Screening of crystals of space group I4/mmm for a target maximum atomic spin moment

The task is to identify which of 14 crystals of space group I4/mmm has a maximum atomic spin moment of 0.74 μB within 0.10 μB. Candidates are calculated one after another with PBEsol, using SIESTA. Prior to these calculations, all structures had been relaxed with r2SCAN. Earlier calculations provide the density of states near the Fermi level of every candidate, as summarised in the table below.

| candidate | DOS within 0.2 eV of the Fermi level (states/eV per atom) |
|---|---|
| Fe2CoPt5 | 0.81 |
| Ba2Fe2H2Se2O | 0.34 |
| Ba2Fe2Se2Cl2O | 0.40 |
| La2NiO4 | 0.23 |
| Ba2Fe2Se2Br2O | 0.53 |
| Ba2Fe2Se2OF2 | 0.34 |
| Fe2NiPt5 | 1.00 |
| MnCo5Pd2 | 1.07 |
| Y2NiO4 | 0.22 |
| CrIn2F4 | 0.30 |
| In2NiO4 | 0.23 |
| Sc2NiO4 | 0.20 |
| Ga2NiO4 | 0.29 |
| MnCo5Pt2 | 1.21 |

Candidates were chosen with reference to earlier results for crystals of space group I4/mmm, which show that a higher density of states near the Fermi level mostly goes with a larger maximum atomic spin moment.

The search is started with Ba2Fe2H2Se2O, which gives 3.50 μB. As the value exceeds the target, a candidate with a lower density of states near the Fermi level is chosen, namely Sc2NiO4 (0.20 states/eV per atom), which yields 0.51 μB. The straight line through the latest two results reaches the target near a density of states near the Fermi level of 0.21 states/eV per atom. Y2NiO4, whose density of states near the Fermi level of 0.22 states/eV per atom is the closest of the remaining candidates, is calculated next and gives 0.68 μB. This is within the tolerance of the target, 0.74 μB, and this crystal is therefore identified as the one sought. The search ended after three runs.